**Adjusting the strain along [100] under uniaxial stress to bring Co3Au3Sn2 (Amm2) to a target density**

Search for the strain along [100] under uniaxial stress that brings the density of Co3Au3Sn2 (Amm2) to 12.886 g/cm³, within 0.005 g/cm³, using PBEsol calculations in VASP. The available settings are -3, -2, -1 and 0 %. No runs are possible between or beyond them.

The first calculation, at −3 %, comes out at 12.825 g/cm³. A value below the target at the end of the range leaves only one direction open. The run with −2 % comes next and gives 12.854 g/cm³.

Drawing a straight line through the last two points puts the target near −0.9 %. The closest setting on offer is −1 %. Result: 12.884 g/cm³. Target reached: −1 % gives 12.884 g/cm³. Search finished after three runs.